This entry determines the biaxial strain in the (111) plane at which GaAl3As4 (P-43m) attains a density of 4.105 g/cm³, within a tolerance of 0.006 g/cm³. The calculations use MACE-MPA-0 and were run in MACE. Calculations can be performed only at the following settings: -2.25, -1.5, -0.75 and 0 %.

At 0 %, the starting point, the result is 3.981 g/cm³.

At this stage the result is too low. It is known that stretching a crystal usually lowers its density, and the search therefore moves to −1.5 %, where the value is 4.061 g/cm³.

On a linear estimate from the preceding two runs, the target should be met near −2.33 %. The next run is at −2.25 %, the nearest setting available, and gives 4.103 g/cm³.

It agrees with the target of 4.105 g/cm³ within the tolerance, which concludes the search.